For TiN (rock salt), the biaxial strain in the (001) plane is sought at which the density equals 5.549 g/cm³ within a tolerance of 0.010 g/cm³. The calculations use PBE+D3(BJ)-ATM in the unnamed code. At settings other than -0.75, 0, +0.75 and +1.5 %, no runs could be done.

The calculation at 0 % serves as a starting point and gives 5.491 g/cm³.

It is known that stretching a crystal usually lowers its density. With the current value too low, the search therefore moves to -0.75 %, where the result is 5.555 g/cm³.

With this value the tolerance is met, and the search is complete.